I ask at which biaxial strain in the (100) plane the density of ReSb4 (P-1) reaches 8.28 g/cm³, within 0.01 g/cm³, and answer it with PET-OMat-S calculations in UPET 0.3.1. For this question I am restricted to runs at -1, -0.5, 0, +0.5 and +1 %.

The first run, at 0 %, gives 8.26 g/cm³. With the value too low at this point, I use the fact that stretching a crystal usually lowers its density. Accordingly I run -0.5 % next, which gives 8.32 g/cm³. Since the settings -0.5 % and 0 % are adjacent and bracket 8.28 g/cm³ without either coming within the tolerance, no setting satisfies the target. I take 0 %, with 8.26 g/cm³, as the closest result. Linear interpolation between the two suggests about -0.17 %.